The volume per atom of ZnCd2SnO4 (Pmm2) should come to 14.946 Å³, within 0.005 Å³. The strain along [001] under uniaxial stress that achieves this is sought with LDA in CP2K. At -1.5, -1, -0.5 and 0 % a run is possible, and at no other setting.

The first run, at 0 %, gives 15.039 Å³.

The value so far is too high. Since stretching a crystal usually gives it more volume, the next setting is -0.5 %. It gives 15.008 Å³.

Drawing a straight line through the last two results puts the target at about -1.50 %. The run at -1.5 %, the nearest setting, gives 14.943 Å³.

That meets the target: -1.5 %, with 14.943 Å³, after three runs.

For reference, the runs in the order they were carried out:

| strain (%) | volume per atom (Å³) |
|---|---|
| 0 | 15.039 |
| -0.5 | 15.008 |
| -1.5 | 14.943 |